For NaCl (rock salt), we look for the biaxial strain in the (110) plane that brings the minimum direct gap to 5.063 eV, allowing a tolerance of 0.007 eV. Each run is a PBE calculation in SIESTA 5.4.2. Keep in mind that runs are possible at -1.2, 0, +1.2 and +2.4 % and at no other settings.

We start with 0 % and obtain 5.048 eV. Since the result is too low and one run does not show which way to move, a second run follows at −1.2 %. It yields 5.065 eV. That lies close enough to the target of 5.063 eV, and the search is complete after two runs.